### Target mean nearest-neighbour distance for LaAlO3 (cubic perovskite): search over strain along [111] under uniaxial stress

For LaAlO3 (cubic perovskite), we look for the strain along [111] under uniaxial stress at which the mean nearest-neighbour distance equals 2.058 Å to within 0.001 Å. Each run uses PET-OMat-S in UPET. Runs are possible only at -1.6, -0.8, 0, +0.8 and +1.6 %, so the answer is limited to these settings.

A first run at 0 % yields 2.063 Å. The current result is too high, and stretching a crystal usually moves its atoms apart. The search accordingly continues with -1.6 % and obtains 2.053 Å.

A straight line through the last two runs reaches the target at about -0.80 %. The nearest available setting is -0.8 %, which gives 2.058 Å. With this, the target is met and the search is complete.